Among 12 crystals that contain cobalt, we look for one with a maximum zone-centre phonon frequency without LO shift of 310.81 cm⁻¹ within 2.00 cm⁻¹. The maximum zone-centre phonon frequency without LO shift is calculated for one candidate at a time with EAM in LAMMPS.

The volume per atom of each candidate is known from earlier calculations. The values are listed below.

| candidate | structure | volume per atom (Å³) |
|---|---|---|
| Fe3CoNi2 | P3m1 | 11.5 |
| FeCoNi2 | R-3m | 11.1 |
| Co4NiPd3 | Amm2 | 12.7 |
| Fe2Co3Ni3 | Pmmm | 11.2 |
| Co7Cu3 | P3m1 | 11.3 |
| Fe2CoCu | Pmmm | 11.7 |
| Fe6CoPt5 | P4/mmm | 12.5 |
| Fe2CoPd | R3m | 12.5 |
| CoNi2Pt | Cmmm | 11.6 |
| Co5Pd | P-3m1 | 11.9 |
| Co4NiPt2 | C2/m | 12.1 |
| CoCu | C2/m | 11.5 |

Earlier results for crystals that contain cobalt show that those with a larger volume per atom mostly have a lower maximum zone-centre phonon frequency without LO shift. This guides the choice among the candidates.

For Co4NiPt2, the first candidate, the maximum zone-centre phonon frequency without LO shift is 285.84 cm⁻¹.

Too low a result calls for a smaller volume per atom. The candidate Co7Cu3, at 11.3 Å³, gives 310.04 cm⁻¹.

With 310.04 cm⁻¹, Co7Cu3 meets the target of 310.81 cm⁻¹. The search took two runs.